## The Poisson's ratio of ZnO (zinc blende) as a function of strain along [110] under uniaxial stress: work so far

Using PBEsol in Quantum ESPRESSO, we search for the strain along [110] under uniaxial stress that brings the Poisson's ratio of ZnO (zinc blende) to 0.3815, accepting any result within 0.0005. The calculations can be done at -2.4, -1.2, 0, +1.2 and +2.4 % and at no other settings.

The first run, at 0 %, gives 0.3786. Too low, and with one run we do not know in which direction to change the setting. The second run, at +2.4 %, gives 0.3740. A straight line through the last two runs reaches the target at about -1.5 %. The nearest setting available is -1.2 %, and it gives 0.3813. This lies close enough to the target value of 0.3815, so no further runs are needed.

All runs mentioned above appear in the table below, in the same order in which they were made.

```
strain (%)  Poisson's ratio
0                    0.3786
2.4                  0.3740
-1.2                 0.3813
```